Among 9 crystals that contain hafnium, one with a formation energy of -1.5268 eV/atom, within 0.0900 eV/atom, is sought. Candidates are calculated one at a time with PBEsol in CP2K. Earlier calculations give the mean nearest-neighbour distance of each candidate, as listed below.

```
candidate   structure  mean nearest-neighbour distance (Å)
Zr3HfS8          Cmmm                               2.6245
HfVSe4             Pc                               2.4693
SrHfCO           P3m1                               2.1272
ZrHf2TiSe8      I-42m                               2.5662
HfSiO4         I4_1md                               1.8129
HfRhSi          P-62m                               2.5602
Sr2HfTiO6        Amm2                               2.0846
HfNb7N8          Cmmm                               2.1724
ZrHfMo2Si2     Pmc2_1                               2.5789
```

The choice rests on earlier results for crystals that contain hafnium, in which a larger mean nearest-neighbour distance mostly comes with a higher formation energy.

The first calculation, for HfVSe4, gives -0.8122 eV/atom.

That is too high, so a crystal with a smaller mean nearest-neighbour distance comes next: HfNb7N8, with 2.1724 Å. It gives -1.3586 eV/atom.

By a straight line through the last two results, the target lies at a mean nearest-neighbour distance of roughly 2.0810 Å. Next is Sr2HfTiO6 (2.0846 Å), with a result of -3.3873 eV/atom.

A straight line through the last two results puts the target at a mean nearest-neighbour distance of about 2.1651 Å. Of those left, SrHfCO comes nearest (2.1272 Å), and it gives -1.4947 eV/atom.

This crystal is the one that was looked for, so the search ends here.